To find the share of Al replaced by Zn at which the density of states near the Fermi level of Mg5Al3 (Amm2) comes to 0.37 states/eV per atom within 0.01 states/eV per atom, we ran PBE calculations in the unnamed plane-wave code. The possible settings were 0, 33.3, 66.7 and 100 %, and runs were restricted to these.

The first run, at 100 %, gave 0.32 states/eV per atom.

After the first run at the end of the range gave too low a value, the only settings left were on one side of it. We ran 66.7 % next. The result was 0.37 states/eV per atom. With that, the target was met and the search was closed.